The question here is which pressure brings the band gap of AlGaIn2O6 (R3) to 2.193 eV, with a tolerance of 0.010 eV. The runs were done with PBEsol in Quantum ESPRESSO 7.5. Only the settings 0, 2, 4, 6 and 8 GPa are available for runs.

Our first run is at 8 GPa. It yields 2.405 eV. Since the first run already used a setting at the edge of the range and gave too high a value, only one direction is left. The run with 4 GPa gives 2.270 eV. A linear estimate from the last two runs puts the target near 1.7 GPa. We run at 2 GPa, the closest setting available, and get 2.196 eV. That is close enough to the target of 2.193 eV, and the search stops.